### Controlling the volume per atom of Na2NiO2 (Immm) with the strain along [100] under uniaxial stress

Using SIESTA with LDA, we search for the strain along [100] under uniaxial stress at which the volume per atom of Na2NiO2 (Immm) equals 11.851 Å³ to within 0.010 Å³. For this question, results are available only for 0, +1, +2 and +3 %.

At 0 %, the first calculation yields 11.650 Å³. We know that stretching a crystal usually gives it more volume. With the current value too low, this points to +2 % as the next setting, and the run there gives 11.790 Å³.

Fitting a straight line to the last two points, we expect the target at roughly +2.9 %. The closest available choice, +3 %, yields 11.857 Å³. This value is close enough to the target, so the search is finished.

The following table gathers every run discussed so far, listed in the order in which they were performed.

| strain (%) | volume per atom (Å³) |
|---|---|
| 0 | 11.650 |
| 2 | 11.790 |
| 3 | 11.857 |